Among 10 antimony-doped crystals, the one with a substitution energy of 6.32 eV, within 0.20 eV, was sought by calculating one candidate after another with r2SCAN in the unnamed plane-wave code. The following table gathers the change in volume per atom of the candidates, taken from earlier calculations.

```json
[
  {"candidate": "MnBi2Se4", "crystal structure": "C2/m", "defect": "Sb-doped, cell of 28 atoms", "change in volume (%)": 0.13},
  {"candidate": "MnSiN2", "crystal structure": "Pna2_1", "defect": "Sb-doped, cell of 32 atoms", "change in volume (%)": 3.75},
  {"candidate": "TaNbC2", "crystal structure": "P-6m2", "defect": "Sb-doped, cell of 32 atoms", "change in volume (%)": 1.10},
  {"candidate": "CuPtAsS2", "crystal structure": "Cmc2_1", "defect": "Sb-doped, cell of 30 atoms", "change in volume (%)": 3.54},
  {"candidate": "Al", "crystal structure": "fcc", "defect": "Sb-doped, cell of 36 atoms", "change in volume (%)": 2.10},
  {"candidate": "ScIn3S6", "crystal structure": "R3", "defect": "Sb-doped, cell of 30 atoms", "change in volume (%)": 2.84},
  {"candidate": "MgSnO3", "crystal structure": "R-3", "defect": "Sb-doped, cell of 40 atoms", "change in volume (%)": 3.64},
  {"candidate": "Cu2GeSe3", "crystal structure": "Imm2", "defect": "Sb-doped, cell of 30 atoms", "change in volume (%)": 1.48},
  {"candidate": "Hf2Ti2NbN5", "crystal structure": "R3m", "defect": "Sb-doped, cell of 40 atoms", "change in volume (%)": 2.07},
  {"candidate": "MnCd3Te4", "crystal structure": "Pmm2", "defect": "Sb-doped, cell of 32 atoms", "change in volume (%)": -0.30}
]
```

Among antimony-doped crystals, a larger change in volume per atom has mostly gone along with a higher substitution energy in earlier results, which served as a guide in this search.

Sb-doped CuPtAsS2 is taken first, and its substitution energy comes to 2.21 eV. To raise the value, the search moves to a larger change in volume per atom and takes Sb-doped MnSiN2 (3.75 %), which gives 6.32 eV. This crystal meets the target within the tolerance and ends the search.